Which of 15 crystals that contain lead has a mean nearest-neighbour distance of 2.606 Å, within 0.040 Å? The mean nearest-neighbour distance is calculated with PBEsol in VASP, one candidate at a time. The following table gives the mean atomic mass, already known, for every candidate.

```
candidate            mean atomic mass (u)
Ge5Pb (P2_1)                         95.1
Ta2Sn2Pb4O13 (Imm2)                  77.9
Cs3Sn2PbBr9 (P-3m1)                 104.2
Si2PbN4 (Cc)                         45.6
HgPbSe (P4/nmm)                     162.3
Pd4GePb (P-6m2)                     117.6
Mg2PbTe2Se (Imm2)                    98.3
Ge2Pb3Se5 (R-3m)                    116.2
BeHg2PbTe4 (R3m)                    141.0
HfTiPb2O6 (I4mm)                     73.7
Cd3Pb2SeS4 (Imm2)                    95.9
TiPbTeO2 (P4mm)                      82.9
Pb8SeS7 (P2/m)                      122.6
Li2PbBiSb (P4mm)                    110.4
La3PbAs3S (P-6m2)                   110.1
```

Among crystals that contain lead, those with a higher mean atomic mass have mostly been found to have a larger mean nearest-neighbour distance as well. The choice is guided accordingly.

A first calculation is made for HfTiPb2O6, giving 2.059 Å.

As the value lies below the target, Li2PbBiSb is selected, having a higher mean atomic mass of 110.4 u. It gives 2.908 Å.

A straight line through the last two results puts the target at a mean atomic mass of about 97.3 u. Of the remaining candidates, Mg2PbTe2Se comes nearest (98.3 u) and gives 2.750 Å.

A straight line through the last two results puts the target at a mean atomic mass of about 87.3 u. Of the candidates left, TiPbTeO2 comes nearest, at 82.9 u. It gives 2.215 Å.

By a straight line through the last two points, the target lies near a mean atomic mass of 94.2 u. Ge5Pb, with 95.1 u, comes closest and gives 2.536 Å.

By a straight line through the last two points, the target lies near a mean atomic mass of 97.8 u. Cd3Pb2SeS4, with 95.9 u, comes closest and gives 2.632 Å.

The target, 2.606 Å, is met by this crystal, which is therefore the one sought.